## Searching crystals of four elements for a target band gap

The question here is which of 9 crystals of four elements has a band gap of 1.759 eV, within 0.100 eV. The band gap is calculated with r2SCAN+D3(BJ) in the unnamed code, one candidate at a time. Before the search, we already know the mean atomic mass of each candidate, as listed below.

| candidate | structure | mean atomic mass (u) |
|---|---|---|
| HfNbCN | P2_1/m | 74.35 |
| Ti2AlCuO6 | R3 | 28.23 |
| H5C5SN3 | P-1 | 9.94 |
| H4SeCN2 | P2_12_12 | 15.38 |
| Zr3TiSe4S4 | Cm | 63.81 |
| W2MoTe3Se3 | Cm | 120.37 |
| WMoTe2Se2 | P3m1 | 115.49 |
| Ga2In2Se3S | P3m1 | 79.76 |
| H4CSN2 | P-42_1m | 9.51 |

For crystals of four elements, earlier results suggest that a higher mean atomic mass usually comes with a smaller band gap, and the search follows this. The search begins with Ti2AlCuO6, and the result is 1.123 eV. Since the value falls short of the target, H4CSN2 was taken next because of its lower mean atomic mass of 9.51 u. The result is 4.008 eV. From a linear estimate based on the last two results, the target should lie at a mean atomic mass of roughly 24.10 u. We take H4SeCN2, whose mean atomic mass of 15.38 u is nearest, and get 3.067 eV. The search ends here without a match. Judging by the results so far and the rule that guided the search, the crystal we are looking for should have a mean atomic mass between 15.38 u and 28.23 u, but none of the candidates not yet computed falls in that range. The closest result came from Ti2AlCuO6, at 1.123 eV.